Here we search for one setting. What pressure brings the lattice parameter c of Co2RuSi6 (P-3m1) to 9.57 Å? We accept any result within 0.01 Å. The runs use UPET 0.3.1 with PET-OMat-S. Keep in mind that we cannot pick any setting we like. Runs exist for 0, 5, 10 and 20 GPa and nothing else.

First try: 0 GPa. This gives 9.81 Å.

Physics tells us that pressure usually shortens the lattice parameters. The value is too high, so we step to 5 GPa. The result is 9.73 Å.

The value improved but has not reached the target. We push on to 10 GPa. This gives 9.67 Å.

From a straight line through the last two results, we expect the target near 18.3 GPa. The nearest setting on offer is 20 GPa. There we get 9.57 Å.

This is close enough to the target of 9.57 Å. We stop here.